### Screening point defects in crystals that contain boron by maximum gap near the Fermi level

The target is a maximum gap near the Fermi level of 2.671 eV, with a tolerance of 0.100 eV. There are 9 point defects in crystals that contain boron to choose from. Each maximum gap near the Fermi level comes from a PBEsol calculation in the unnamed plane-wave code.

The following values of the distance to the site's neighbours were calculated earlier. There is one per candidate.

| candidate | crystal structure | defect | mean distance to neighbours (Å) |
|---|---|---|---|
| CuBS2 | I-42d | Se-doped, cell of 32 atoms | 2.059 |
| KZn2BBr2O3 | R32 | Cd-doped, cell of 63 atoms | 2.158 |
| BSbO4 | I4_1/amd | 25% Mo | 2.059 |
| B6PN5 | P31m | 25% C | 1.612 |
| MgB4 | Pnma | Ge-doped, cell of 40 atoms | 2.060 |
| CrBO3 | R-3c | Fe-doped, cell of 40 atoms | 1.944 |
| CsBe2BO3F2 | R32 | N-doped, cell of 36 atoms | 1.446 |
| Al2GaB2N5 | R3m | Ge-doped, cell of 40 atoms | 1.844 |
| Al3B2AsP4 | R3m | O-doped, cell of 40 atoms | 2.265 |

The choice of candidate relies on earlier results for point defects in crystals that contain boron. In those results, the maximum gap near the Fermi level is mostly smaller where the distance to the site's neighbours is larger.

First, N-doped CsBe2BO3F2 is calculated. It gives 4.146 eV. This is too high. So a crystal with a larger distance to the site's neighbours is next: B6PN5 with 25% C, with 1.612 Å. It gives 3.329 eV. The last two results, joined by a straight line, suggest a distance to the site's neighbours of about 1.746 Å. Ge-doped Al2GaB2N5 is nearest among those left, at 1.844 Å. It gives 2.709 eV. This crystal reaches 2.671 eV within the tolerance. The search stops here.